Among 9 crystals that contain silicon, one with a mean nearest-neighbour distance of 2.07 Å within 0.02 Å is sought. PET-OMat-S calculations in UPET, one candidate at a time.

The candidates with their known mean atomic mass:

```
candidate           mean atomic mass (u)
Si3Pb3N8 (C2)                         58
CaSi6N8 (Imm2)                        21
Si2GeC (I-42d)                        35
Si8Ge2SnC (Cm)                        42
Cu2SiSe3 (Cc)                         65
Co7PdSi4 (Pmm2)                       53
Pd3PtRu2Si3 (Amm2)                    89
Ni3RuSi8 (Pm-3m)                      42
WSi3O8 (C2/m)                         33
```

Among crystals that contain silicon, those with a higher mean atomic mass have mostly had a larger mean nearest-neighbour distance in earlier results, which guides the search.

Co7PdSi4 first. Its mean nearest-neighbour distance comes out as 2.33 Å. The result is too high, which points to a lower mean atomic mass. The next candidate is therefore WSi3O8, with a mean atomic mass of 33 u, and it gives 1.82 Å. Since the result falls short, the next pick has a higher mean atomic mass: Si8Ge2SnC at 42 u, yielding 2.25 Å. Linear estimate for mean atomic mass: about 38 u. Next Si2GeC, the nearest remaining at 35 u: 2.06 Å. Done after four runs: Si2GeC reaches 2.06 Å.